### A search through crystals that contain sulfur for a specific volume per atom

To find which of 8 crystals that contain sulfur has a volume per atom of 21.7 Å³ within 0.2 Å³, I calculated the volume per atom for one candidate at a time with rev-vdW-DF2 in VASP. The table below gives the known mean atomic mass of each candidate.

```
candidate    structure  mean atomic mass (u)
Mo4Te2SeS5        P3m1                 73.19
HfTiSe2S2         P2/m                 74.74
Sn2SeS              Cm                 87.11
HfTiSe3S          C2/m                 82.56
Al2Ge2Se2S3       P3m1                 50.37
Hf2PtSe4S2        P3m1                103.56
Ga4In4Se7S          Pm                 82.69
Mo3Se2S4          P3m1                 63.78
```

For crystals that contain sulfur, previous results suggest that the mean atomic mass and the volume per atom tend to rise together. So a candidate with a higher mean atomic mass is likely to have a larger volume per atom as well. Starting with Mo4Te2SeS5, the result is 19.8 Å³. We are below the target, so I chose Ga4In4Se7S, which has a higher mean atomic mass (82.69 u). The calculation gives 26.9 Å³. Drawing a straight line through the last two points, the target sits near a mean atomic mass of 75.73 u. The closest remaining crystal is HfTiSe2S2, at 74.74 u, which gives 21.8 Å³. So this crystal is the one, found after three runs.